At which strain along [001] under uniaxial stress does the density of InN (rock salt) reach 8.172 g/cm³, within 0.005 g/cm³? Calculations with PBE in VASP answer this. The accessible settings are limited to -1.6, -0.8, 0, +0.8 and +1.6 %.

The search begins at 0 %, giving 8.198 g/cm³. The current value is too high. It is known that stretching a crystal usually lowers its density, so the search moves to +0.8 % and obtains 8.173 g/cm³. The target 8.172 g/cm³ is met within the tolerance, which ends the search after two runs.